Target: a formation energy of -0.1838 eV/atom, within 0.0200 eV/atom, among 9 crystals of space group Fd-3m. Each candidate is calculated separately with PBEsol in the unnamed code. Table: volume per atom of the candidates, from earlier calculations.

| candidate | volume per atom (Å³) |
|---|---|
| Nb2C | 13.9 |
| Si3P4 | 16.9 |
| Ta2C | 13.6 |
| VW | 14.3 |
| CsIn | 36.9 |
| LiAl | 15.8 |
| V2C | 10.7 |
| Ni3S4 | 14.4 |
| Lu2Hf2O7 | 12.5 |

Among crystals of space group Fd-3m, a larger volume per atom mostly goes with a higher formation energy, according to earlier results. The choice of the next candidate follows this trend. The first candidate is Si3P4. Its formation energy comes out as -0.0530 eV/atom. The value is above the target. The next candidate, LiAl, has a smaller volume per atom (15.8 Å³) and gives -0.1748 eV/atom. With a deviation from -0.1838 eV/atom inside the tolerance, this crystal is the one sought.